Which of 12 crystals that contain titanium has a formation energy of -1.10 eV/atom, within 0.03 eV/atom, is settled here by calculating the candidates one after another with PBE+D3(BJ) in VASP 6.6.1. Earlier calculations give the mean nearest-neighbour distance of each candidate, as listed below.

```
candidate          mean nearest-neighbour distance (Å)
TiVSeS3 (P3m1)                                  2.4040
ZrTiTe2Se2 (Pm)                                 2.6507
ZrHfTi2S8 (P2/m)                                2.4497
TiSnS4 (P3m1)                                   2.4966
ZrTiTeSe3 (Pm)                                  2.6181
Ti5AlI2 (I4/mmm)                                2.7927
TiMoS4 (Pm)                                     2.3963
TiVTe2Se2 (Pm)                                  2.5695
TiPtTe4 (P2/m)                                  2.7228
Zr2TiMoSe8 (P2/m)                               2.5860
TiWMo2S8 (P3m1)                                 2.4044
TiSnSe4 (P3m1)                                  2.6360
```

For crystals that contain titanium, earlier results indicate that a larger mean nearest-neighbour distance usually comes with a higher formation energy. The search uses this as a guide. The first candidate is TiVTe2Se2, with a formation energy of -0.70 eV/atom. Next comes TiMoS4, chosen for its smaller mean nearest-neighbour distance of 2.3963 Å because the last result was too high, and it yields -1.07 eV/atom. With this result inside the tolerance, the search among crystals ends after two runs.